The question now is which of 11 crystals that contain lithium has a band gap of 2.34 eV, to within 0.10 eV. I calculate the band gap with PBEsol in CP2K 2026.2, one candidate at a time. Each candidate comes with a known mean atomic mass, given in this table.

```
candidate          structure  mean atomic mass (u)
Li3SbO3                I-43m                 27.23
LiAlCd2Se4             I-42m                 71.83
LiAlO2                  R-3m                 16.48
Li6SbAs               P4/nmm                 29.79
BaLiH3      cubic perovskite                 29.46
LiTi2S4               spinel                 32.99
Li2GaPd                F-43m                 47.51
Li3Al2NiO6              C2/m                 19.12
NaLi3C2O6              P-3m1                 13.65
Li2TaNbO6                R-3                 38.37
LiMgN                   Pnma                 15.08
```

Among crystals that contain lithium, a higher mean atomic mass has mostly gone with a smaller band gap in earlier results, so I let that steer the search. To begin, I calculate NaLi3C2O6 and obtain a band gap of 3.27 eV. The result is too high. The next candidate should have a higher mean atomic mass, so I take Li3Al2NiO6, with 19.12 u, and obtain 0.34 eV. Drawing a straight line through the two latest points, I expect the target at a mean atomic mass of about 15.39 u. I take LiMgN, at 15.08 u, the nearest one left, and obtain 2.28 eV. This is close enough to the target of 2.34 eV, so I stop here with this crystal after three runs.